The aim is to find the pressure at which the Fermi velocity of AlRh (CsCl type) reaches 5.87 ×10⁵ m/s, to within 0.02 ×10⁵ m/s. This is answered with PBEsol calculations in Elk. Only the settings 0, 2.5, 5, 7.5 and 10 GPa are available for these runs.

At 0 GPa, the starting point, the result is 5.74 ×10⁵ m/s.

Next is 5 GPa, which gives 5.93 ×10⁵ m/s. It was chosen because the first run, at an extreme of the range, gave a value below the target, so only one side of the range was left to search.

On a linear estimate from the two most recent runs, the target lies near 3.4 GPa. A run at 2.5 GPa, the nearest available setting, gives 5.84 ×10⁵ m/s.

No setting meets the tolerance. The target of 5.87 ×10⁵ m/s lies between the results for the neighbouring settings 2.5 GPa and 5 GPa, but neither is close enough. The nearer is 2.5 GPa, at 5.84 ×10⁵ m/s. A straight line between the two results reaches the target at about 3.3 GPa.

All runs discussed in this section are collected in the table below, in chronological order.

| pressure (GPa) | mean Fermi velocity (×10⁵ m/s) |
|---|---|
| 0 | 5.74 |
| 5 | 5.93 |
| 2.5 | 5.84 |